### Search over biaxial strain in the plane normal to [001] for a target pressure of MgS (rock salt)

The question addressed is at which biaxial strain in the plane normal to [001] the pressure of MgS (rock salt) reaches 3.1 GPa, within 0.3 GPa. This is answered by PBE calculations in the unnamed plane-wave code. Only the settings -2.5, -2, -1.5, -1, -0.5, +0.5, +1, +2.5 and +3 % are available for the runs.

A first run was made at -0.5 %, giving 0.5 GPa.

With the value so far being too low, the search is moved towards -2 %, because stretching a crystal lowers the pressure in it. This run gives 2.4 GPa.

Drawing a straight line through the last two results gives about -2.55 % for the target. At -2.5 %, the nearest setting available, 3.1 GPa was found.

As the target is reached within the tolerance, the search is stopped. Three runs were made in all.